**Finding the biaxial strain in the (001) plane that gives CrPO4 (Cmcm) the wanted mean nearest-neighbour distance**

Which biaxial strain in the (001) plane gives CrPO4 (Cmcm) a mean nearest-neighbour distance of 1.6068 Å, within 0.0010 Å? Calculations with MACE-MPA-0 in MACE settle this. Only -3, -1.5, 0, +1.5 and +3 % are available as settings for the runs.

We start at 0 % and get 1.6170 Å.

So far the result is too high. We know that stretching a crystal usually moves its atoms apart, so the next run uses −1.5 % and gives 1.6119 Å.

From the last two runs, a linear estimate gives about −3.0 %. The nearest setting we can use is −3 %, and it gives 1.6070 Å.

This meets the target of 1.6068 Å within the tolerance, which ends the search after three runs.